The target is a density of 4.59 g/cm³ for Mg2SeS (R-3m). A deviation of up to 0.05 g/cm³ is acceptable. We change the share of S replaced by Te and calculate with PBEsol in VASP. Only the following settings can be chosen for a run: 0, 25, 50, 75 and 100 %.

Our starting point is 0 %. There the calculation gives 3.53 g/cm³. A result that is too low at the outermost setting leaves only one direction open. The subsequent run therefore used 25 %, for which the value was 3.84 g/cm³.

Draw a straight line through the last two runs. It reaches the target at about 85 %. The nearest available setting is 75 %, which gives 4.37 g/cm³. Let us use a straight line through the last two results. It suggests about 96 %. The closest setting we can run is 100 %. The result there is 4.62 g/cm³. That is what we wanted. The target of 4.59 g/cm³ is reached within the tolerance, and the search ends after four runs.